Among 10 films with (11-20) faces, I looked for one with a surface energy of 0.716 J/m², within 0.050 J/m², calculating the surface energy with LDA in GPAW 26.7.0 for one candidate at a time.

The following table gives the mean nearest-neighbour distance of the candidates, taken from earlier calculations.

| candidate | crystal structure | film | mean nearest-neighbour distance (Å) |
|---|---|---|---|
| GaInSbAs(11-20) | R3m | 4.3 Å | 2.50 |
| BaCuP(11-20) | P6_3/mmc | 6.1 Å | 2.53 |
| Al2InSb3(11-20) | P3m1 | 8.8 Å | 2.65 |
| ZnPd(11-20) | R-3m | 8.5 Å | 2.52 |
| Al2SbAs(11-20) | R3m | 6.2 Å | 2.48 |
| NaAlSeS(11-20) | R3m | 5.4 Å | 2.42 |
| In2SbAs(11-20) | R3m | 6.6 Å | 2.65 |
| TaNbC2(11-20) | R-3m | 7.8 Å | 2.12 |
| Sr2CaF6(11-20) | P-3m1 | 5.9 Å | 2.32 |
| TlBiTeSe(11-20) | R3m | 6.5 Å | 2.81 |

In earlier results for films with (11-20) faces, the mean nearest-neighbour distances and surface energies mostly move in opposite directions, a larger mean nearest-neighbour distance going with a lower surface energy. I used this when choosing among the candidates.

The first candidate was GaInSbAs(11-20), for which the surface energy came out as 0.444 J/m².

This value is too low. A smaller mean nearest-neighbour distance was called for, so I chose NaAlSeS(11-20), at 2.42 Å, which gave 0.678 J/m².

This is the crystal sought. The search took two runs in total.